The aim is to determine the pressure for which ZrHfC2O8 (I-4m2) attains a band gap of 4.368 eV, within a tolerance of 0.006 eV. The calculations are carried out in GPAW 26.7.0 with PBEsol. Calculations are available only at the following settings: 0, 1.5, 3 and 6 GPa.

At 0 GPa, the initial calculation yields 4.257 eV. At the extreme setting used first, the value was too low. This leaves only the settings on one side to be tried. The run at 1.5 GPa gives 4.287 eV. A linear estimate based on the last two results places the target near 5.5 GPa. The closest setting that can be used is 6 GPa, and it yields 4.369 eV. This value meets the target of 4.368 eV within the tolerance, which concludes the search.